The task is to find the strain along [100] under uniaxial stress that gives TiCu (Amm2) a volume per atom of 14.56 Å³ within 0.01 Å³. Each run is a PBE calculation in VASP 6.6.1. Calculations can only be done at -3, -2, -1 and 0 %.

A first calculation at -3 % returns 14.47 Å³. So far the value is too low. The next setting follows from the fact that stretching a crystal usually gives it more volume, which points to -2 %. Its result is 14.52 Å³.

Linearly, the last two runs point to about -1.2 %. The nearest setting is -1 %, and the calculation there gives 14.56 Å³. That result is within the tolerance of the target, which ends the search.